For GeSn (zinc blende), the aim is an electron affinity of 3.884 eV, within 0.030 eV, and the thickness of a hydrogen-capped film with (110) faces needed for it is sought through calculations with PBE+D3(BJ) in VASP. All structures had first been relaxed with PBEsol. Runs could be performed at 4.3, 6.5, 8.6 and 10.8 Å and at no other settings.

The first run, at 4.3 Å, gives 3.346 eV. With the first run placed at the extreme end of the range and its result too low, the search could only move in one direction. 8.6 Å was therefore tried next, giving 3.740 eV.

Although the last step moved in the right direction, it fell short, and a run further on at 10.8 Å gives 3.889 eV. The result falls within the tolerance, which concluded the search.

For reference, the following table gathers every run described above in the sequence in which it was made.

```
thickness (Å),electron affinity (eV)
4.3,3.346
8.6,3.740
10.8,3.889
```